# Finding the pressure that gives Ti2CN (R-3m) its target mean nearest-neighbour distance

At which pressure does the mean nearest-neighbour distance of Ti2CN (R-3m) hit 2.0971 Å, within 0.0010 Å? We find out by running GFN1-xTB calculations in tblite. We can run the calculations at 0, 2.5, 5, 7.5 and 10 GPa and at no other settings.

The first run, at 0 GPa, gives 2.1175 Å.

So far the result is too high. We know that pressure usually brings the atoms closer together, so that points to 5 GPa as the next setting. It gives 2.1034 Å.

The straight line through the two most recent runs hits the target around 7.2 GPa. At 7.5 GPa, the nearest available setting, we get 2.0968 Å.

The search ends here, since this is within the tolerance. Total: three runs.